Target band gap: a search among crystals that contain selenium

Target: a band gap of 0.324 eV, within 0.070 eV, among 12 crystals that contain selenium. Candidates are calculated sequentially with PBEsol+D3(BJ) in GPAW. These calculations start from structures that had already been relaxed with r2SCAN.

The mean atomic mass of each candidate is already known and is listed below.

```
candidate	structure	mean atomic mass (u)
Al2SeS2	Imm2	39
MgCd5Se3S3	P3m1	77
Mg3Zn3Se4S2	Pmn2_1	54
Cu3AsSe4	I-42m	73
Zn2CdHg5Se4S4	Amm2	106
Zn3Se2S	Imm2	64
ZnSe	wurtzite	72
Zn2CdSe3	Cmc2_1	80
MgZn3Se2S2	C2	55
MgZn3Se3S	Pm	61
Zn2SeS	P6_3mc	60
ZnSe	zinc blende	72
```

Earlier results for crystals that contain selenium show that those with a higher mean atomic mass mostly have a smaller band gap, and this guides the choice of the next candidate.

1. The search starts with MgZn3Se2S2. Its band gap comes out at 1.828 eV.
2. Too high. The next choice is Zn2CdHg5Se4S4, whose mean atomic mass of 106 u is higher, and it yields 0.000 eV.
3. Too low. The next choice is Zn2CdSe3, whose mean atomic mass of 80 u is lower, and it yields 0.906 eV.

After three runs, the workflow stops without finding a suitable crystal. The rule that guided the search, taken together with the values obtained, places the required mean atomic mass between 80 u and 106 u. No untried candidate lies within that interval. The nearest value came from Zn2CdHg5Se4S4, with 0.000 eV.